Task: find the share of Ga replaced by Al at which GaSb (zinc blende) has a volume per atom of 29.04 Å³, give or take 0.02 Å³. Each run uses PBE+D4 in CP2K 2026.2. Runs are only possible at 0, 25, 50, 75 and 100 %.

We start at 0 %. The result is 28.88 Å³.

Starting at an extreme setting gave a value that was too low. Only one direction is now open. The next run uses 25 % and returns 28.94 Å³.

A linear estimate from the last two points puts the target near 67 %. We run at 75 %, the closest setting on offer, and get 29.13 Å³.

Fit a straight line to the last two points. It meets the target at about 51 %. So the next run is at 50 %, the nearest setting, and gives 29.04 Å³.

That is close enough to 29.04 Å³. The search stops after four runs.